# Looking for the right minimum direct gap among crystals that contain gallium

Which of these 8 crystals that contain gallium has a minimum direct gap of 3.005 eV, within 0.090 eV? We find out by calculating minimum direct gap for one candidate after another with r2SCAN-L in VASP. The geometries come from an earlier relaxation with r2SCAN. We start from the mean atomic mass of each candidate, which is already known:

```
candidate  structure  mean atomic mass (u)
GaInCdO4         R3m                    52
GaSnBr5         Immm                    84
InGaZnO4         R3m                    45
MgGaInO4         R3m                    39
Ga3Fe       P4_2/mnm                    66
Sc2AlGaN4        I-4                    30
GaSnF5          Immm                    40
GaSnCl5         Immm                    52
```

In crystals that contain gallium, the trend from earlier results is that the minimum direct gap is mostly smaller where the mean atomic mass is higher. We'll let that guide the choice. Starting with InGaZnO4, the result is 1.436 eV. Since the result is below the target, we pick Sc2AlGaN4 with its lower mean atomic mass of 30 u. That gives 3.058 eV. This crystal fits, and the search ends after two runs.